**Controlling the maximum zone-centre phonon frequency without LO shift of C (diamond) with the biaxial strain in the (110) plane: a worked exercise**

Problem: at which biaxial strain in the (110) plane does the maximum zone-centre phonon frequency without LO shift of C (diamond) reach 1303 cm⁻¹, within 1 cm⁻¹? We answer this with calculations using PBEsol+D3(BJ) in VASP. The calculations are limited to the settings 0, +1, +2 and +3 %.

Step 1: run at 0 %. The value is 1319 cm⁻¹. The first setting lies at the end of the range. Its value is too high. So the search continues on the one side that is left, with +2 %. This gives 1302 cm⁻¹. The value matches the target within the tolerance. The search is complete after two runs. The exact target of 1303 cm⁻¹ would correspond, by interpolation, to about +1.88 %.